Screening crystals that contain copper for a given mean nearest-neighbour distance

The question was which of these 12 crystals that contain copper reaches a mean nearest-neighbour distance of 2.69 Å, give or take 0.01 Å. I worked through them one by one with PET-OMat-S in UPET 0.3.1.

For guidance I used the known mean atomic mass of each candidate, given in this table.

| candidate | structure | mean atomic mass (u) |
|---|---|---|
| Al2Cu2SbPCl2 | C2 | 51 |
| Co2NiCu3 | P-3m1 | 61 |
| InTlCu2Se2S2 | C2 | 84 |
| In3Cu3AgSn | Pmm2 | 95 |
| Fe2CuAuAs2 | P-4m2 | 87 |
| Al6CuIr | P-6m2 | 52 |
| GaCu2Ag | F-43m | 76 |
| AlCuRu | Imma | 64 |
| CuRh2Sn | Heusler | 97 |
| AlCu4 | R-3m | 56 |
| TmInCu2 | Heusler | 103 |
| Be4CuAs3 | P-6m2 | 41 |

Among crystals that contain copper, a higher mean atomic mass has mostly gone with a larger mean nearest-neighbour distance in earlier results. I let that steer which candidate to try. First up was In3Cu3AgSn, at 2.67 Å. As the last result was too low, the search moved to a higher mean atomic mass and took CuRh2Sn (97 u), giving 2.69 Å. That makes this the crystal I was after, matching 2.69 Å closely enough.